## Search over pressure for a target lattice parameter a of TaAlGe2O6 (Fm-3m)

The lattice parameter a of TaAlGe2O6 (Fm-3m) was to be brought to 7.6573 Å, within 0.0050 Å, by choice of the pressure. The runs used PBE in SIESTA 5.4.2. No runs were possible between or beyond the listed settings, which were 0, 2, 4, 6 and 8 GPa.

A first run at 2 GPa gave 7.7108 Å. With the value so far too high, the search moved to the side indicated by the physics, because pressure usually shortens the lattice parameters. The run at 6 GPa gave 7.6583 Å. The result fell within the tolerance, and no further runs were needed.